The target is a change in volume per atom of 2.453 %, within 0.200 %, among 12 point defects in crystals that contain carbon. Each candidate is calculated in turn with PBEsol, using VASP.

Known values of the distance to the site's neighbours from earlier calculations are collected for all candidates here.

```
candidate,crystal structure,defect,mean distance to neighbours (Å)
Ti7CN6,R-3m,14.3% Zr,2.251
MoC,WC type,"W-doped, cell of 36 atoms",2.181
ZrHf3C3N,R3m,"P-doped, cell of 32 atoms",2.434
Ti2NbCN2,Immm,10% P,2.333
ZrC,P6_3mc,"Sn-doped, cell of 36 atoms",2.206
HfWCN,P3m1,11.1% S,2.374
BaCSNCl,P2_1/m,12.5% As,1.696
Ta3AlC2,P6_3/mmc,"W-doped, cell of 48 atoms",2.185
Si9GeC2,Pm,"P-doped, cell of 24 atoms",2.092
Al2CS,R3m,"Sb-doped, cell of 28 atoms",2.549
Al3InC3,P-6m2,"As-doped, cell of 28 atoms",2.396
LuB2C2,P4/mbm,25% N,1.527
```

Earlier results for point defects in crystals that contain carbon show that those with a larger distance to the site's neighbours mostly have a larger change in volume per atom. This guides the choice among the candidates.

1. For Sb-doped Al2CS, the first candidate, the calculation gives 3.470 %.
2. Since the result exceeds the target, As-doped Al3InC3 follows, its distance to the site's neighbours being smaller at 2.396 Å. The result is 4.268 %.
3. The rule of thumb fails for As-doped Al3InC3, whose result moved away from the target. The search continues with this in mind, as distance to the site's neighbours is not all that matters. With the result too high, P-doped Si9GeC2 is chosen for its smaller distance to the site's neighbours of 2.092 Å. It returns 1.422 %.
4. The last two points, taken on a straight line, suggest a distance to the site's neighbours of about 2.202 Å. The best remaining match is Sn-doped ZrC, with 2.206 Å, and its result is 0.207 %.
5. With Sn-doped ZrC, the result moves the wrong way, which shows that distance to the site's neighbours alone does not decide the outcome. With the result too low, HfWCN with 11.1% S is chosen for its larger distance to the site's neighbours of 2.374 Å. It returns 2.483 %.

Here the crystal that was looked for is found, and no further candidates are needed.